### Finding the pressure for a set minimum direct gap in InB7N8 (Cmm2)

This entry finds the pressure at which the minimum direct gap of InB7N8 (Cmm2) reaches 2.64 eV, within 0.01 eV. Calculations with optB86b-vdW in VASP supply each value. The calculations use crystal structures relaxed beforehand with another method, rev-vdW-DF2. Only the settings 0, 2, 4 and 8 GPa are available for this search.

The first run, at 4 GPa, gives 2.62 eV. The value is too low, and a single run gives no direction, so the next run uses 2 GPa. It yields 2.64 eV. With this result inside the tolerance, the search concludes after two runs.